**Lattice thermal conductivity at 300 K among crystals of three elements**

The question was which of 13 crystals of three elements had a lattice thermal conductivity at 300 K of 26.41 W/(m K), within 1.00 W/(m K). The lattice thermal conductivity at 300 K was calculated for one candidate at a time with PBEsol in VASP.

Earlier calculations had given the transverse speed of sound for each candidate, listed in the table below.

```
candidate  structure  transverse speed of sound (km/s)
Sc2GaN3        P-3m1                              4.71
LiNbO2      P6_3/mmc                              4.35
AlIn4As5         R3m                              2.31
MgCdS2         P-4m2                              2.25
KLiSe         P4/nmm                              2.36
Cd2HgS3         Imm2                              1.71
GaCuO2      P6_3/mmc                              3.15
Ga2InN3         P3m1                              3.51
CsLiSe        P4/nmm                              1.73
MgZnSe2       Pmc2_1                              2.14
Al3InAs4       P-43m                              2.88
CdAl2O4       spinel                              3.66
MgAl2Se4      spinel                              2.55
```

The choice of candidates followed earlier results for crystals of three elements, in which a higher transverse speed of sound mostly came with a higher lattice thermal conductivity at 300 K.

KLiSe was calculated first. Its lattice thermal conductivity at 300 K was 3.50 W/(m K).

A candidate with a higher transverse speed of sound was needed because the result was too low. Ga2InN3, with 3.51 km/s, gave 70.37 W/(m K).

A linear estimate from the last two results placed the target near a transverse speed of sound of 2.75 km/s. The closest candidate left was Al3InAs4, with 2.88 km/s, which gave 23.99 W/(m K).

Drawing a straight line through the previous two results pointed to a transverse speed of sound of about 2.91 km/s. Among those left, GaCuO2 (3.15 km/s) was closest. Its result was 26.38 W/(m K).

The search ended here, since this was the crystal that had been sought.